I wanted to know at which strain along [100] under uniaxial stress the Fermi velocity of CoB (Cmcm) would come to 3.31 ×10⁵ m/s, within 0.01 ×10⁵ m/s. This was worked out with LDA calculations in VASP. Runs were possible only at the settings -1.2, 0, +1.2 and +2.4 %, so the calculations were limited to these values.

A first run was made at 0 %. It gave 3.45 ×10⁵ m/s. The value was above the target. Since one run could not show the direction, a second run was made at -1.2 %, which gave 3.51 ×10⁵ m/s.

A straight line through the last two runs reached the target at about +2.8 %. The nearest available setting was +2.4 %, which gave 3.31 ×10⁵ m/s. Since this lay within the tolerance, no further runs were needed, and three runs had been made in total.